### Biaxial strain in the (001) plane as a means of setting the strain normal to the plane of SrSnO3 (Imma)

Using CP2K 2026.2 at the PBE+D3(BJ) level, we search for the biaxial strain in the (001) plane at which the strain normal to the plane of SrSnO3 (Imma) equals 0.939 % within 0.090 %. The available runs are restricted to settings of -1.5, -0.75, +0.75 and +1.5 %.

We begin at +1.5 %, which gives -0.901 %. The current value is too low. As a crystal that is stretched in a plane usually gets thinner across it, the appropriate next setting is +0.75 %, for which the calculation returned -0.450 %. A straight line through the last two runs reaches the target at approximately -1.56 %. The nearest available setting, -1.5 %, gives 0.906 %. The value thus meets the target of 0.939 % within the stated tolerance, and the search ends here after three runs.